The thickness of a film with (110) faces at which Ta2O5 (Cmmm) reaches a given band gap

The question here is what thickness of a film with (110) faces brings the band gap of Ta2O5 (Cmmm) to 2.76 eV, within 0.03 eV. Runs with PBE in GPAW are used to find it. Within this data set, results can only be looked up at 3.7, 7.4, 11.1 and 14.9 Å.

The search starts at 3.7 Å, where the result is 2.85 eV.

The first run used a setting at one end of the available range, and its value came out too high. Only settings on one side of it remain, so the next run uses 7.4 Å. It gives 2.77 eV.

This is within the tolerance, and the search ends after two runs.